## The ionisation energy of films that contain phosphorus: looking for a target value

The target is an ionisation energy of 5.59 eV, within 0.04 eV, among 10 films that contain phosphorus. Calculations with SCAN in VASP were done for one candidate at a time. All structures had first been relaxed with PBEsol, and these relaxed structures were then used for the calculations. The band gap of each candidate is already known from earlier calculations and is listed in the table below.

```
candidate         crystal structure    film  band gap (eV)
In3As2P(100)                   Imm2   8.5 Å            1.2
B2PN(11-20)                    P3m1   8.6 Å            1.0
AlIn4As3P2(100)                  C2   9.4 Å            1.1
BP(10-10)                  wurtzite  11.0 Å            0.8
Al2SbP(11-20)                   R3m   4.1 Å            2.1
Al2GaInP4(11-20)               P3m1   7.8 Å            2.1
GaPO4(100)                      I-4   7.4 Å            3.7
AlIn2AsP2(11-20)               P3m1   8.2 Å            1.5
GaIn4AsP4(010)                   Cm   4.1 Å            1.9
AlGa3AsP3(11-20)                R3m   5.8 Å            0.5
```

The choice of candidates was guided by earlier results for films that contain phosphorus, in which a larger band gap is mostly accompanied by a higher ionisation energy. The search started with AlIn4As3P2(100), giving an ionisation energy of 4.62 eV. Since the result is too low, I moved to GaIn4AsP4(010), whose band gap is larger at 1.9 eV, and this gives 5.56 eV. As this falls within the tolerance, this crystal is the one sought, and no further crystals were examined.